### Strain along [0001] under uniaxial stress that gives Gd2SeO2 (P-3m1) the wanted mean nearest-neighbour distance

The goal is a mean nearest-neighbour distance of 2.455 Å for Gd2SeO2 (P-3m1), within 0.002 Å. The setting varied is the strain along [0001] under uniaxial stress. Calculations use MACE-MPA-0 in MACE 0.3.16. Calculations are restricted to the settings -3.6, -2.4, -1.2 and 0 %.

Run one uses 0 %. It yields 2.464 Å.

The value so far is too high. Since stretching a crystal usually moves its atoms apart, the next setting is taken from the side this points to. That setting is -2.4 %. It gives 2.437 Å.

The linear estimate through the two latest points is -0.8 %. Rounded to an available setting, this is -1.2 %. The calculation there gives 2.454 Å.

This value lies within the tolerance. The search is complete after three runs.